We want the band gap of LiSbTe2 (P-3m1) at 0.55 eV, within 0.01 eV. Calculations with PBEsol in Elk 10.4.9 tell us which strain along [0001] under uniaxial stress achieves this. We restrict the search to -3, -2, -1 and 0 %, since these are the only settings at which a run is possible.

Our first setting is -3 %. It gives 0.43 eV. Our first choice is the setting at one end of the range, and the result is too low. Only one side is left to search. We continue with -1 %, which gives 0.52 eV.

A linear estimate from the last two runs points to about -0.3 %. We run at 0 %, the closest setting we have, and get 0.55 eV. This result meets the target within the tolerance, and the search ends.